Using PBEsol in Quantum ESPRESSO, we calculate the formation energy of 11 crystals that contain lanthanum one by one until one comes within 0.10 eV/atom of -2.03 eV/atom. We already have the mean atomic mass for each candidate, so we list it here:

| candidate | structure | mean atomic mass (u) |
|---|---|---|
| LaAlFe2O6 | R32 | 37 |
| LaPd2Pb | P4/mmm | 140 |
| LaAgSb2 | P4/nmm | 123 |
| LaMnPO | P4/nmm | 60 |
| La2ScAlO6 | Cm | 45 |
| LaCoAuGe2 | I-4m2 | 108 |
| La2MgPb | P6_3/mmc | 127 |
| La2AlFeSe6 | Fm-3m | 83 |
| La3Cd2Hg | P-3m1 | 140 |
| LaZrNO2 | Pmma | 55 |
| La3TiAl2O9 | P4/mmm | 44 |

To choose among the candidates, we lean on earlier results for crystals that contain lanthanum. In those, a higher mean atomic mass mostly came with a higher formation energy.

1. We start with La3TiAl2O9, which gives -3.36 eV/atom.
2. Too low, so the next candidate should have a higher mean atomic mass. We take La2AlFeSe6 (83 u) and get -0.98 eV/atom.
3. From the last two results, a straight line suggests a mean atomic mass of about 66 u. Among the remaining crystals, LaMnPO with 60 u is closest. It gives -1.98 eV/atom.

This crystal meets the target of -2.03 eV/atom within the tolerance, and the search ends.